Aim: find the thickness of a film with (110) faces at which GaN (zinc blende) has a minimum direct gap of 1.683 eV, within 0.006 eV, using PBEsol in Quantum ESPRESSO 7.5. Settings are limited to 6.4, 7.9, 9.5 and 11.1 Å.

Starting at 7.9 Å gives 1.695 eV. That is too high, and one run does not show which way to go, so a second run follows at 11.1 Å: 1.620 eV. The target lies between the results at 7.9 Å and 11.1 Å, so the next run is at 9.5 Å, between them: 1.681 eV. This meets the target of 1.683 eV within tolerance, and no further runs are needed.